We now use GPAW 26.7.0 and PBE to find out at what share of Cu replaced by Pd the density of states near the Fermi level of CuRh (WC type) comes to 1.558 states/eV per atom, allowing a tolerance of 0.040 states/eV per atom. Only the following settings are available for the runs: 0, 33.3, 66.7 and 100 %.

We begin at 0 %, which gives 1.221 states/eV per atom. Our first run sat at one end of the range of settings, and the value it gave was too low. The only way forward is towards the other end, so we try 66.7 % next and obtain 1.656 states/eV per atom. The results at 0 % and 66.7 % lie on either side of the target, so we choose 33.3 %, between them, and get 1.443 states/eV per atom. So no available setting is close enough. The target of 1.558 states/eV per atom lies between the results of the neighbouring settings 33.3 % and 66.7 %, both outside the tolerance. We report 66.7 % as the closest, with 1.656 states/eV per atom, and note that a straight line between the two results reaches the target at about 51 %.

The runs discussed above are collected in the table below, in the order in which they were carried out.

<table>
<tr><th>share replaced (%)</th><th>DOS within 0.4 eV of the Fermi level (states/eV per atom)</th></tr>
<tr><td>0</td><td>1.221</td></tr>
<tr><td>66.7</td><td>1.656</td></tr>
<tr><td>33.3</td><td>1.443</td></tr>
</table>